The biaxial strain in the (0001) plane at which Sb2TeSe2 (R3m) attains a strain normal to the plane of -3.03 %, within 0.30 %, is sought through calculations with PET-OMat-S+D3(BJ) in UPET 0.3.1. The computed data cover only the settings -2, -1, +1 and +2 %.

Initially, at -1 %, the value is 1.54 %. The value so far is too high. Since a crystal that is stretched in a plane usually gets thinner across it, the next run uses +1 %, which gives -1.40 %. By a straight line through the two latest runs, the target lies at about +2.1 %, so +2 % is next, giving -2.87 %. This meets the target within the tolerance and concludes the search.

All runs are summarized below in the order in which they were carried out.

| strain (%) | normal strain (%) |
|---|---|
| -1 | 1.54 |
| 1 | -1.40 |
| 2 | -2.87 |